Setting the maximum zone-centre phonon frequency without LO shift of ZnSiN2 (P3m1) by adjusting the strain along [0001] under uniaxial stress

Problem: find the strain along [0001] under uniaxial stress for which the maximum zone-centre phonon frequency without LO shift of ZnSiN2 (P3m1) is 993 cm⁻¹, within 1 cm⁻¹. Method: calculations with PBEsol, carried out in VASP. Only the settings -1, -0.5, 0, +0.5 and +1 % are available for the runs, so the answer has to be one of these.

A first run is made at 0 %, and it gives 999 cm⁻¹.

Too high so far. To learn which way the value moves, we make a second run at −1 %, which gives 1006 cm⁻¹.

From a straight line through the two latest points, the target should be near +0.86 %. At +1 %, the nearest possible setting, we get 992 cm⁻¹.

This meets the target of 993 cm⁻¹ within the tolerance, and the search ends.